### The maximum zone-centre phonon frequency without LO shift of crystals of four elements and the search for a specified value

Calculations with PET-OMat-S, performed in UPET for one candidate at a time, are used to find which of 12 crystals of four elements has a maximum zone-centre phonon frequency without LO shift of 286.11 cm⁻¹ to within 20.00 cm⁻¹.

The candidates and their volume per atom, as known from earlier calculations, are given in the table below.

```
candidate    structure  volume per atom (Å³)
HfNb2CrC4          R3m                  11.0
GaAuTeS           Aem2                  26.5
Hf2CoPt3Si4       C222                  15.3
Sc4Ga2PtIr        R-3m                  18.2
TiCrMoN3          P3m1                   9.5
MgHgAsBr           R3m                  31.8
TiIrRu2O8         Cmm2                  10.8
YScAl2N4          P4mm                  11.2
TiMnPb2O6       P4/mmm                  12.2
Al4In4P3N5          Pm                  16.7
InAu2PdSb         P3m1                  22.4
Al3CoPtRh         P4mm                  13.3
```

Since earlier results for crystals of four elements show a lower maximum zone-centre phonon frequency without LO shift mostly where the volume per atom is larger, the candidates are chosen with this in view.

Starting with Al3CoPtRh, one obtains a maximum zone-centre phonon frequency without LO shift of 384.39 cm⁻¹. This is too high, so a crystal with a larger volume per atom is taken next. The choice is Al4In4P3N5, with a volume per atom of 16.7 Å³, and it gives 694.84 cm⁻¹. Contrary to expectation, the result for Al4In4P3N5 moves away from the target. Since the volume per atom does not account for everything, the search is continued. Since the result is too high, the search moves to a larger volume per atom. The candidate MgHgAsBr, whose volume per atom is 31.8 Å³, gives 288.24 cm⁻¹. This crystal therefore meets the target of 286.11 cm⁻¹, and the search concludes after three runs.